Task: find which of 11 crystals with the antifluorite structure has a volume per atom of 30.9 Å³, within 1.0 Å³. Volume per atom calculated one candidate at a time with PBEsol in VASP 6.6.1.

Known mean atomic mass for all candidates:

| candidate | mean atomic mass (u) |
|---|---|
| Li2O | 10.0 |
| K2Br | 52.7 |
| Mg2Ge | 40.4 |
| Zn2C | 47.6 |
| Al2Pt | 83.0 |
| Mg2Si | 25.6 |
| K2S | 36.8 |
| Sr2Ir | 122.5 |
| Mg2Sn | 55.8 |
| K2Ir | 90.1 |
| Mg2C | 20.2 |

The choice of candidates relies on earlier results for crystals with the antifluorite structure, in which a higher mean atomic mass has mostly come with a larger volume per atom.

Began with Mg2Sn, which gives 25.5 Å³. To bring the result up, Al2Pt is calculated next, with a higher mean atomic mass of 83.0 u. It gives 17.1 Å³. Away from the target with Al2Pt, contrary to what mean atomic mass suggested. Continuing the search. To bring the result up, Sr2Ir is calculated next, with a higher mean atomic mass of 122.5 u. It gives 30.3 Å³. This crystal fits. No further candidates checked.